Question: at what pressure is the lattice parameter c of ScAl2GaN4 (P-42m) equal to 4.4960 Å, within 0.0050 Å? Method: PBEsol calculations with Quantum ESPRESSO. Only the settings 0, 5, 10 and 15 GPa are available for runs.

Start with 0 GPa: the result is 4.5634 Å.

The current value is too high. Since pressure usually shortens the lattice parameters, we choose 10 GPa, and the result is 4.4945 Å. The result is within the tolerance, so no more runs are needed. The search took two runs.